# Biaxial strain in the (0001) plane as a control on the mean nearest-neighbour distance of ScInN2 (R-3m)

The task: find the biaxial strain in the (0001) plane at which ScInN2 (R-3m) has a mean nearest-neighbour distance of 2.2502 Å, within 0.0020 Å. We calculate with PET-OMAD-S in UPET. The answer has to come from a fixed set of settings, because runs are possible only at -2, -1, 0, +1 and +2 %.

A first calculation at 0 % gives 2.2603 Å.

So far the result is too high. We know that stretching a crystal usually moves its atoms apart. This points us to −1 %, and the run there gives 2.2492 Å. We are now within the tolerance, so no further run is needed. The search takes two runs in total.